Among 10 crystals that contain bismuth, which one has a formation energy of −2.118 eV/atom, within 0.080 eV/atom? PBEsol calculations in GPAW 26.7.0 are run for one candidate at a time.

Known volume per atom, taken from earlier calculations, per candidate:

\begin{tabular}{lr}
\hline
candidate & volume per atom (Å³) \\
\hline
Cs2HgBiF6 (Fm-3m) & 21.907 \\
Li4GaIn2Bi (R-3m) & 19.010 \\
BeGeBi2 (P3m1) & 27.520 \\
CrAgMoBiO8 (I-4) & 12.714 \\
TaBiO4 (Cmmm) & 14.099 \\
Bi3As5 (R3m) & 26.173 \\
Al3Bi2As (P3m1) & 28.764 \\
BaCaMg4Bi4 (P2/m) & 31.557 \\
AgBiO2 (P4mm) & 14.964 \\
ScBi3Se2O4 (Amm2) & 17.374 \\
\hline
\end{tabular}

The choice follows a trend seen in earlier results for crystals that contain bismuth. There, a larger volume per atom mostly means a higher formation energy.

Starting with Li4GaIn2Bi gives a formation energy of −0.305 eV/atom. Too high, so the search moves to a smaller volume per atom. TaBiO4 has 14.099 Å³ and gives −2.105 eV/atom. That matches −2.118 eV/atom. Search done after two runs.